Which of 11 crystals of space group R-3m has a maximum zone-centre phonon frequency without LO shift of 641.5 cm⁻¹, to within 30.0 cm⁻¹? The maximum zone-centre phonon frequency without LO shift is calculated for one candidate at a time, with PBEsol in VASP 6.6.1. Earlier calculations give the mean nearest-neighbour distance of each candidate, as listed in the table below.

```
candidate  mean nearest-neighbour distance (Å)
KHF2                                      1.52
BaHgSe2                                   2.64
AlSbN2                                    2.19
Ta2Re3                                    2.72
Sr2BrN                                    2.76
AlInCu2O4                                 1.89
Cs2MgS2O6                                 1.87
RbTlO2                                    2.46
Ba2CuBrO2                                 2.32
CaGeN2                                    1.88
Na2HCl                                    2.59
```

Among crystals of space group R-3m, a larger mean nearest-neighbour distance has mostly gone with a lower maximum zone-centre phonon frequency without LO shift in earlier results. This helps us decide which candidate to try.

1. For Sr2BrN, the first candidate, the calculated maximum zone-centre phonon frequency without LO shift is 373.1 cm⁻¹.
2. This is too low, so the next candidate should have a smaller mean nearest-neighbour distance: Na2HCl, with 2.59 Å. It gives 656.1 cm⁻¹.

That matches the target of 641.5 cm⁻¹ within the tolerance, and the search is complete after two runs.